The task is to find the biaxial strain in the (001) plane at which the basal-plane Drude plasma energy of ScRu (CsCl type) reaches 7.62 eV, within 0.01 eV. We answer this with PBEsol calculations in VASP. You can pick from -1, -0.5, +0.5 and +1 %, and no other settings are possible for the runs.

Starting at +1 %, we obtain 7.35 eV. The first run, at the outermost setting, gave a value that is too low. With that, the search can only move in one direction. Next comes +0.5 %, with a result of 7.42 eV. A linear estimate from the last two runs points to about -0.93 %. We take -1 %, the closest available setting, and get 7.61 eV. That is close enough to 7.62 eV, and the search ends after three runs.